I am searching for the biaxial strain in the (0001) plane that brings the density of Mg2TiGeO6 (R3) to 4.22 g/cm³, within 0.01 g/cm³. Each run is a PBE calculation in VASP. Runs are possible at -0.5, 0, +0.5 and +1 % and at no other setting.

First setting tried: 0 %. Result: 4.27 g/cm³.

Result is too high. From physics, stretching a crystal usually lowers its density. Next I ran +1 %, and it gave 4.22 g/cm³. That meets the target: +1 % gives 4.22 g/cm³, after two runs in total.